**Finding the biaxial strain in the (0001) plane at which ZrN (NiAs type) reaches a target strain normal to the plane**

Target: a strain normal to the plane of -0.41 % (tolerance 0.08 %) for ZrN (NiAs type), to be reached by adjusting the biaxial strain in the (0001) plane. Method PET-OMAD-S, code UPET 0.3.1. Calculations are limited to -1.6, -0.8, +0.8 and +1.6 %.

Run 1, at -1.6 %: 0.89 %. The current value is too high. Since a crystal that is stretched in a plane usually gets thinner across it, the next run uses +0.8 %, which gives -0.39 %. That meets the target of -0.41 %. Search complete.